The question addressed by these PBE calculations in SIESTA 5.4.2 is at which biaxial strain in the (110) plane the mean nearest-neighbour distance of NaCl (rock salt) equals 2.8691 Å, within a tolerance of 0.0020 Å. Runs can be performed at -1.2, 0, +1.2 and +2.4 %, and at no settings in between.

The first run, at 0 %, gives 2.8569 Å.

At this point the result is too low. It is known that stretching a crystal usually moves its atoms apart. This points the search toward +1.2 %, where the value is 2.8629 Å.

A linear estimate from the last two results places the target near +2.4 %, so the next run is at +2.4 %, the closest available setting. It yields 2.8699 Å.

That value is close enough to the target of 2.8691 Å, and no further runs are needed.